# Target density within crystals that contain indium

Among 9 crystals that contain indium, one with a density of 5.3 g/cm³ within 0.1 g/cm³ is sought. PBE+D3(BJ) calculations in GPAW 26.7.0, one candidate at a time. Mean atomic mass, already known, for each candidate:

```
candidate           mean atomic mass (u)
AlGa3In4Se4S4 (Pm)                 71.22
In8Te2Se5S (P3m1)                 100.04
InSe (P-6m2)                       96.90
InSb3Te4Se2 (Cm)                  114.84
TaInGe2Te8 (Cm)                   121.82
AlIn3Se4 (P3m1)                    85.92
GaInSe2 (P3m1)                     85.62
AlInPCl (R3m)                      52.06
NbInP2I2 (P2/m)                    87.25
```

Previous results for crystals that contain indium mostly pair a higher mean atomic mass with a higher density, and candidates are chosen accordingly.

1. For TaInGe2Te8, the first candidate, density is 7.2 g/cm³.
2. The result is too high, which points to a lower mean atomic mass. The next candidate is therefore GaInSe2, with a mean atomic mass of 85.62 u, and it gives 5.3 g/cm³.

Close enough to 5.3 g/cm³, so this is the crystal sought.